Which of 13 films with (110) faces that contain nickel has a density of states near the Fermi level of 0.712 states/eV per atom, within 0.020 states/eV per atom? Candidates are run in turn with r2SCAN in VASP 6.6.1. The candidates and their mean nearest-neighbour distances, as obtained in earlier calculations, are listed here.

```
candidate	crystal structure	film	mean nearest-neighbour distance (Å)
Li2InNi(110)	F-43m	6.5 Å	2.5607
NiW(110)	P4/mmm	7.5 Å	2.5251
MgGaNi2(110)	Heusler	8.3 Å	2.4833
NiSi(110)	P2_13	9.5 Å	2.2938
NiIrSiGe(110)	Pmm2	6.8 Å	2.3744
TiAlNi2(110)	Heusler	8.2 Å	2.4541
NiPdSi2(110)	Pmm2	4.6 Å	2.3350
AlGaNi2(110)	Heusler	4.1 Å	2.4657
NiRu(110)	P4/mmm	10.9 Å	2.5165
NiRu2Si2Ge(110)	P4/mmm	4.2 Å	2.4292
InNi(110)	CsCl type	8.8 Å	2.6412
CoNi3Si4(110)	Pmc2_1	8.5 Å	2.2297
Al3NiPtRh(110)	P4mm	4.1 Å	2.5082
```

Earlier results for films with (110) faces that contain nickel show that those with a larger mean nearest-neighbour distance mostly have a higher density of states near the Fermi level. This guides the choice of candidates. Starting with NiPdSi2(110), the calculated density of states near the Fermi level is 0.258 states/eV per atom. The result is too low. NiRu(110), with a larger mean nearest-neighbour distance (2.5165 Å), follows and gives 1.384 states/eV per atom. The last two results, joined by a straight line, point to a mean nearest-neighbour distance of roughly 2.4082 Å. Next: NiRu2Si2Ge(110) (2.4292 Å), result 0.472 states/eV per atom. A straight line through the last two results puts the target at a mean nearest-neighbour distance of about 2.4522 Å. Of the remaining candidates, TiAlNi2(110) (2.4541 Å) is nearest. It gives 0.655 states/eV per atom. By a linear estimate the target corresponds to a mean nearest-neighbour distance of about 2.4619 Å. The nearest remaining candidate, AlGaNi2(110) (2.4657 Å), gives 0.709 states/eV per atom. The value agrees with 0.712 states/eV per atom within tolerance, which identifies this crystal as the one being searched for.